We want the mean nearest-neighbour distance of K3W4O12 (Im-3m) at 2.068 Å, within 0.001 Å, and need the strain along [001] under uniaxial stress that gets us there. Method: PBEsol, program: the unnamed code. The available settings are limited to -2, -1, 0, +1 and +2 %, and the answer must be sought among these.

We started at +2 % and got 2.074 Å. With the value too high and knowing that stretching a crystal usually moves its atoms apart, we step over to +1 %. That run gives 2.072 Å. Going by a linear estimate, about -1.0 %. The nearest setting is -1 %, giving 2.060 Å. From a straight line through the two latest results, the target should be near +0.3 %. At 0 %, the closest option, the result is 2.068 Å. Close enough to 2.068 Å, so we're done.